# The mean nearest-neighbour distance of crystals that contain niobium and the search for a prescribed value

The following question is considered: which of 10 crystals that contain niobium has a mean nearest-neighbour distance of 2.5563 Å, within 0.0200 Å? The mean nearest-neighbour distance is obtained with PBEsol in Quantum ESPRESSO, one candidate after another. Values of the mean atomic mass, known beforehand for every candidate, are collected in the following table.

```
candidate	mean atomic mass (u)
ZrNbPb2O6 (R3m)	69
Rb3TaNb2O9 (Cm)	51
TaNbSe5 (P2/m)	96
Hf2NbN3 (P-3m1)	82
NbCo2Rh (P4/mmm)	78
NbCo2Ir (Heusler)	101
TiNbC2 (Imma)	41
KLi3Nb4O12 (R3)	31
NbRuSb (half-Heusler)	105
BaNbS3 (P6_3/mmc)	65
```

The choice is guided by a trend seen in earlier results for crystals that contain niobium: among them, a higher mean atomic mass mostly goes with a larger mean nearest-neighbour distance. The first candidate is KLi3Nb4O12, for which a mean nearest-neighbour distance of 1.9586 Å is obtained. This result is too low, so a crystal with a higher mean atomic mass is taken next: TaNbSe5, with a mean atomic mass of 96 u. It gives 2.4264 Å. Since the value falls short of the target, a candidate with a higher mean atomic mass is chosen, namely NbRuSb (105 u). The calculation yields 2.6513 Å. If the last two results are joined by a straight line, the target corresponds to a mean atomic mass of about 101 u. Among the remaining crystals, NbCo2Ir, at 101 u, lies nearest. It yields 2.5602 Å. The target is met by NbCo2Ir, for which 2.5602 Å is obtained. In all, four runs were required.